Calculations with MEAM in LAMMPS are used to find the share of Si replaced by C that gives Si (diamond) a lattice parameter a of 4.62 Å, with a tolerance of 0.09 Å. Runs are available at 0, 37.5, 50 and 100 % and at no intermediate or further settings.

At 100 %, the first calculation gives 3.56 Å. With the first run at the edge of the range giving too low a value, the search could only move in one direction. 37.5 % was therefore used next and gave 4.68 Å. The result is within the tolerance, which ends the search. In total, two runs were needed. Interpolated between the calculated points, the setting for exactly 4.62 Å is about 40.8 %.